For GaInAsP (P3m1), the biaxial strain in the (0001) plane giving a density of 4.833 g/cm³ within 0.020 g/cm³ is sought through PBEsol calculations in VASP 6.6.1. Within this study, simulations are restricted to -2.4, -1.2, 0, +1.2 and +2.4 %.

The first run, at 0 %, gives 5.021 g/cm³. Physical reasoning sets the next step: stretching a crystal usually lowers its density. As the value is too high, the search continues at +2.4 % and obtains 4.840 g/cm³. This lies within the tolerance of the target, so the search ends after two runs.